Candidates come from a set of 11 crystals that contain magnesium, and G0W0+BSE calculations in VASP give the refractive index at 589 nm with excitons of each in turn until one reaches 2.132, within 0.030. The crystal structures come from a prior relaxation with r2SCAN.

Below, each candidate appears with its known mean atomic mass.

```
candidate           mean atomic mass (u)
MgO (CsCl type)                    20.15
MgO (zinc blende)                  20.15
MgO (P4_2/mnm)                     20.15
MgMoO4 (I4_1/a)                    30.71
MgTe (P4_2/mnm)                    75.95
Mg2TaAlO6 (Fm-3m)                  35.25
MgO (R-3m)                         20.15
Mg2Al3GaO8 (R-3m)                  23.38
Mg2SeS (P-4m2)                     39.91
MgS (P4_2/mnm)                     28.18
MgTe (zinc blende)                 75.95
```

The choice follows a trend in earlier results for crystals that contain magnesium: where the mean atomic mass is higher, the refractive index at 589 nm with excitons is mostly higher as well.

1. We start with Mg2Al3GaO8, which gives 1.762.
2. Since the value is too low, the next choice is Mg2SeS, with a higher mean atomic mass of 39.91 u. The calculation returns 2.276.
3. A straight line through the last two results puts the target at a mean atomic mass of about 35.28 u. Of the remaining candidates, Mg2TaAlO6 comes nearest (35.25 u) and gives 2.128.

With this result, the crystal matches the target, and the search finishes.